Which of the crystals of space group Pmn2_1 has the density of states near the Fermi level I was after

I searched 11 crystals of space group Pmn2_1 for a density of states near the Fermi level of 0.13 states/eV per atom, with a tolerance of 0.02 states/eV per atom, calculating one candidate at a time with LDA in Quantum ESPRESSO. For the structures I used PBEsol relaxations done in advance, with a different method from the one used here. These are the candidates and their mean atomic mass, which I already had.

```
candidate,mean atomic mass (u)
PtIrSiGe,122
NiPdSn2,101
ScTaAl2,70
NiIrSiGe,88
NiPdGe2,78
PtIrSi2,111
LaTiSi2,61
CoPdGe2,78
NiPdSi2,55
IrRuSiGe,99
TiNiSi2,41
```

In earlier results for crystals of space group Pmn2_1, the ones with a higher mean atomic mass mostly had a lower density of states near the Fermi level, which is what I used here. The first candidate is NiPdGe2, and its density of states near the Fermi level comes out as 0.31 states/eV per atom. This is too high, so a crystal with a higher mean atomic mass is next: NiPdSn2, with 101 u. It gives 0.27 states/eV per atom. Since the value is too high, the next choice is PtIrSiGe, whose mean atomic mass is higher at 122 u. The result is 0.14 states/eV per atom. So this is the crystal I was looking for.